Target: a volume per atom of 10.92 Å³ for CoNi2Cu2 (R3m), within 0.02 Å³. The biaxial strain in the (0001) plane is varied, and each run is calculated with PBEsol in the unnamed plane-wave code. Calculations are available only at -1.5, -0.75, 0, +0.75 and +1.5 %.

The run at +0.75 % comes first and gives 10.82 Å³. The value so far is too low. Since stretching a crystal usually gives it more volume, the next setting is +1.5 %, which gives 10.93 Å³. This satisfies the target within tolerance, and the search ends. Exactly 10.92 Å³ corresponds, by interpolation, to about +1.432 %.